### Locating the strain along [100] under uniaxial stress at which Sr3AlAs3 (Cmce) reaches a set volume per atom

The question for Sr3AlAs3 (Cmce) is which strain along [100] under uniaxial stress gives a volume per atom of 29.02 Å³ within 0.03 Å³. Runs with PBE in VASP settle it. Only the settings -4.5, -3, -1.5 and 0 % can be computed, and the search is restricted to them.

The search begins at 0 %, which gives 29.27 Å³. Setting -3 % is tried next and gives 28.82 Å³. The choice follows from the last result being too high, since stretching a crystal usually gives it more volume. A straight line through the last two runs reaches the target at about -1.7 %. The nearest available setting is -1.5 %, which gives 29.04 Å³. This is within the tolerance, so the search stops here.